## Finding a crystal with a set c-axis phonon-limited resistivity at 300 K among crystals that contain iridium

Among 9 crystals that contain iridium, we look for one with a c-axis phonon-limited resistivity at 300 K of 14.87 μΩ cm, within 0.50 μΩ cm. The c-axis phonon-limited resistivity at 300 K is calculated with PBEsol in the unnamed code for one candidate after another. The Drude plasma energy of each candidate is known from earlier calculations and is listed below.

```
candidate         Drude plasma energy (eV)
Al3NiCuIr (P4mm)                     4.487
Al3NiPtIr (P4mm)                     5.278
PtIr3 (P-6m2)                        7.636
IrW (P4/mmm)                         7.383
Ir3Mo (P-6m2)                        6.679
Ga4CuIr (I422)                       5.761
TiAl2Ir (I-4m2)                      4.312
Cu2RhIr (P3m1)                       5.829
CaIrSi3 (I4mm)                       4.408
```

To choose the next candidate, we use a trend seen in earlier results for crystals that contain iridium: where the Drude plasma energy is higher, the c-axis phonon-limited resistivity at 300 K is mostly lower.

The first candidate is TiAl2Ir, and its c-axis phonon-limited resistivity at 300 K comes out as 23.07 μΩ cm. The result is above the target. We therefore try Al3NiPtIr, with a higher Drude plasma energy of 5.278 eV, and obtain 14.53 μΩ cm. This crystal meets the requirement, which completes the search.